# Searching among crystals of space group Fm-3m for a target lattice parameter a

Calculations with mBEEF in VASP are used to identify which of 12 crystals of space group Fm-3m has a lattice parameter a of 7.602 Å, to within 0.070 Å. They are done one candidate at a time.

For all candidates, the mean atomic mass is known in advance:

```json
[
  {"candidate": "InAg7", "mean atomic mass (u)": 108.74},
  {"candidate": "Ba2ZrPdO6", "mean atomic mass (u)": 56.83},
  {"candidate": "Mg2Sc6C", "mean atomic mass (u)": 36.71},
  {"candidate": "Mg2Sc6O", "mean atomic mass (u)": 37.15},
  {"candidate": "Au7W", "mean atomic mass (u)": 195.33},
  {"candidate": "Cu7W", "mean atomic mass (u)": 78.58},
  {"candidate": "VW3", "mean atomic mass (u)": 150.62},
  {"candidate": "Rh7W", "mean atomic mass (u)": 113.03},
  {"candidate": "InCu7", "mean atomic mass (u)": 69.96},
  {"candidate": "Sr2TiSnO6", "mean atomic mass (u)": 43.78},
  {"candidate": "InPd7", "mean atomic mass (u)": 107.47},
  {"candidate": "Mg2Sc6N", "mean atomic mass (u)": 36.93}
]
```

For crystals of space group Fm-3m, earlier results indicate that a higher mean atomic mass mostly goes with a smaller lattice parameter a, and the choice of candidates is guided by this.

Starting with Mg2Sc6C, the lattice parameter a is found to be 9.262 Å. This is too high, so a crystal with a higher mean atomic mass is chosen next: Rh7W, with a mean atomic mass of 113.03 u. It gives 7.588 Å. With this value the target of 7.602 Å is met within the tolerance, and this crystal is taken as the one sought.